The target is an ionisation energy of 7.46 eV, with a tolerance of 0.10 eV, among 12 films with (110) faces that contain oxygen. Each candidate is calculated in turn with PBEsol in the unnamed code. For each candidate, the mean nearest-neighbour distance is already known from earlier calculations:

| candidate | crystal structure | film | mean nearest-neighbour distance (Å) |
|---|---|---|---|
| Zn2CuGeO4(110) | – | 8 Å, Ge at the surface | 1.8943 |
| SnO2(110) | Pbcn | 7.3 Å | 2.0052 |
| Mn2As2O7(110) | C2/m | 5.2 Å | 1.7649 |
| Ba2YNbO6(110) | Fm-3m | 8.9 Å | 2.1411 |
| In2Ge2O7(110) | C2/m | 10.5 Å | 1.8307 |
| YPO4(110) | I4_1/amd | 4.9 Å | 1.6682 |
| Bi2SeO6(110) | Ccce | 8.0 Å | 1.8961 |
| ZrTiO4(110) | C2/m | 11.0 Å | 1.8780 |
| Ca3CdO4(110) | P4/mmm | 11.9 Å | 2.3277 |
| LaSO(110) | Cmce | 8.0 Å | 2.1928 |
| TaCrO4(110) | I4_1md | 4.6 Å | 1.8650 |
| HfSiO4(110) | I4_1/amd | 4.7 Å | 1.7267 |

For films with (110) faces that contain oxygen, earlier results suggest that the ionisation energy is mostly lower where the mean nearest-neighbour distance is larger. Candidates are chosen with this in mind.

Starting with Bi2SeO6(110), the calculation gives 6.60 eV.

Too low. The search turns to Mn2As2O7(110), whose mean nearest-neighbour distance of 1.7649 Å is smaller, and finds 5.87 eV.

Contrary to the rule of thumb, Mn2As2O7(110) took the value further from the target. Clearly mean nearest-neighbour distance does not decide everything, and the search continues. Since the value is below the target, a candidate with a smaller mean nearest-neighbour distance is chosen: YPO4(110), at 1.6682 Å. Its result is 7.40 eV.

That makes it the crystal sought, and the search stops after three runs.